## Searching among crystals that contain indium for a target minimum optical phonon frequency

To find the crystal among 17 crystals that contain indium whose minimum optical phonon frequency is 100 cm⁻¹, within 3 cm⁻¹, the candidates were calculated one by one with CP2K 2026.2 at the LDA level.

The following table summarises the bulk modulus of each candidate as known from earlier calculations.

```
candidate     structure  bulk modulus (GPa)
InBAsP             P3m1               86.97
InBAsN             P3m1              127.26
In4SbAsP2         P-42m               60.12
AlInS3              R32               95.58
YInAg2Se4           I-4               58.12
YInAg2S4            I-4               66.05
AlInAs2           P-4m2               66.69
GaIn2Sb3           P3m1               48.75
GaInBiP            Pmm2               56.07
AlGaIn2O6         P-6m2              203.19
Y2InN3            P-3m1              182.74
Ga3InSb3As           Cm               55.96
AlGaIn2Sb3As       Amm2               53.36
AlGaIn2Sb4        P-4m2               51.20
Al2GaInSb4        P-4m2               53.86
InS            P6_3/mmc               34.97
ScGa2InO6         P-3m1              205.41
```

Previous results for crystals that contain indium reveal a tendency for a higher bulk modulus to accompany a higher minimum optical phonon frequency, and the candidates were chosen with this in mind.

The first calculation was done for AlGaIn2Sb4, and the result is 39 cm⁻¹. The result is too low, which points to a higher bulk modulus. The next candidate is therefore Y2InN3, with a bulk modulus of 182.74 GPa, and it gives 97 cm⁻¹. This meets the target of 100 cm⁻¹ within the tolerance, so the search ends with this crystal after two runs.